### Selecting among crystals that contain boron by formation energy

We search 13 crystals that contain boron for a formation energy of -0.19 eV/atom, allowing 0.04 eV/atom. One candidate at a time is calculated with PBEsol in GPAW 26.7.0.

For all candidates, the mean atomic mass is known in advance:

```
candidate,structure,mean atomic mass (u)
Fe3NiB2,Fmm2,41.3
In2BSbAs2,Imm2,85.3
TiVB2,C2/m,30.1
InB5As6,Cm,51.5
Fe2NiPdB2,Cm,49.7
Al4BSb2As3,Imm2,58.7
Ga2BSb2As,Imm2,78.1
In2BAs3,Imm2,77.5
MoB4,Immm,27.8
Ga3BSbAs3,Cm,70.8
Y2FeCo3B4,C222,45.4
ScInB2O6,R-3,27.7
Fe3CoB2,Fmm2,41.3
```

Among crystals that contain boron, a higher mean atomic mass mostly goes with a higher formation energy, as earlier results show. The search uses this to pick candidates.

We start with Al4BSb2As3 and obtain -0.10 eV/atom. The result is too high. With a lower mean atomic mass of 49.7 u, Fe2NiPdB2 is next and gives -0.19 eV/atom. This is the crystal sought. It was found after two runs.